With PBEsol in the unnamed plane-wave code, the minimum direct gap of 14 crystals that contain phosphorus is calculated in turn to find one within 0.06 eV of 1.49 eV. The mean nearest-neighbour distance of the candidates, taken from earlier calculations, is listed below.

```
candidate    structure  mean nearest-neighbour distance (Å)
Al2SbP             R3m                                 2.45
Al3In5As4P4         Cm                                 2.47
AlInP2          Pmn2_1                                 2.40
In5AsP4           Imm2                                 2.55
Al5As4P             Cm                                 2.42
AlGaInP3            Cm                                 2.39
AlIn4P5            R3m                                 2.49
Zn2GaPN4           I-4                                 1.79
Ag3PO4             R3c                                 1.79
Al3SbAsP          P3m1                                 2.45
Ga5AsP4            I-4                                 2.36
Al2AsP              Pm                                 2.40
Ba8P4H2O        I4/mmm                                 2.76
BaCd2P2          P-3m1                                 2.75
```

In earlier results for crystals that contain phosphorus, mean nearest-neighbour distance and minimum direct gap mostly move in opposite directions, a larger mean nearest-neighbour distance coming with lower values of minimum direct gap. The next candidate is chosen accordingly.

1. The search starts with Al3In5As4P4: 0.64 eV.
2. That is too low, so a crystal with a smaller mean nearest-neighbour distance comes next: Ga5AsP4, with 2.36 Å. It gives 1.52 eV.

Being close enough to 1.49 eV, this crystal ends the search.